**Adjusting the pressure to set the volume per atom of CoNiW4 (R-3m)**

For CoNiW4 (R-3m), the aim was to find the pressure at which the volume per atom came to 15.35 Å³, to within 0.03 Å³. This was done by calculations with PET-OMat-S, using UPET 0.3.1. Only the settings 0, 3, 6 and 9 GPa were open to calculation.

A first run was made at 0 GPa. It gave 15.92 Å³. So far the result had been too high. It is known that pressure lowers the volume per atom. The search therefore moved to 3 GPa, and this gave 15.72 Å³.

By a linear estimate through the last two points, the target lay at about 8.6 GPa. At 9 GPa, the nearest setting that could be used, the result was 15.35 Å³. This lay within the tolerance of the target, and the search ended there after three runs.